Finding the strain along [100] under uniaxial stress that gives Si2GeO6 (C222) a chosen transverse strain

The question here is at which strain along [100] under uniaxial stress the transverse strain of Si2GeO6 (C222) reaches -0.345 %, to within 0.030 %. We answer it with MACE-MPA-0 calculations in MACE 0.3.16. Runs were not possible at arbitrary settings. We could use -1, -0.5, +0.5 and +1 % and no others.

We begin at -1 % and obtain 0.341 %. The result so far is too high. Since a crystal that is stretched in one direction usually shrinks across it, the next setting should lie on the side that corrects this, so we ran -0.5 %, which gave 0.170 %. A linear estimate from the last two runs puts the target at roughly +1.01 %. The nearest setting available is +1 %, and the run there yields -0.335 %. That is close enough to the target of -0.345 %, and no further runs were needed. In total the search took three runs.